## Screening crystals that contain zinc for a target effective hole mass

The search covers 12 crystals that contain zinc, with the goal of an effective hole mass of 0.89 mₑ within 0.02 mₑ. One candidate at a time is calculated with r2SCAN, run in VASP. The table below gives the minimum direct gap of each candidate, taken from earlier calculations.

```
candidate             minimum direct gap (eV)
Mg3ZnSe4 (R-3m)                         1.808
MgZn2SeS2 (P3m1)                        2.273
ZnIn2F4 (I4/mmm)                        2.936
Mg2ZnCdSeS3 (Cm)                        2.606
Zn5Hg2Te6Se (Imm2)                      0.820
Zn6Te5S (P31m)                          1.595
MgZnSe2 (Cm)                            2.604
SrZn2AsP (P4mm)                         0.630
ZnCdHgTe3 (Cm)                          0.679
Zn2BeCdTe2Se2 (Cmm2)                    1.667
Zn6Te5Se (P31m)                         1.628
Zn2PbS3 (P-3m1)                         1.368
```

Earlier results for crystals that contain zinc show that those with a larger minimum direct gap mostly have a larger effective hole mass. This trend guides the choice of the next candidate. The first candidate is Zn2BeCdTe2Se2, and its effective hole mass comes out as 0.31 mₑ. To raise the value toward the target, we move to a larger minimum direct gap with ZnIn2F4, whose minimum direct gap is 2.936 eV. Its result is 1.24 mₑ. A straight line through the last two results puts the target at a minimum direct gap of about 2.458 eV. Of the crystals left, MgZnSe2 comes nearest (2.604 eV), and it gives 0.46 mₑ. Joining the last two results with a straight line points to a minimum direct gap of about 2.787 eV. Among those still untried, Mg2ZnCdSeS3 (2.606 eV) is nearest, and its result is 0.56 mₑ. The search for a crystal with a target of 0.89 mₑ stops here without a result. Judging from the computed values and the guiding rule, such a crystal would need a minimum direct gap between 2.606 eV and 2.936 eV, and no candidate left to try lies in that interval. The nearest value came from Mg2ZnCdSeS3, which reached 0.56 mₑ.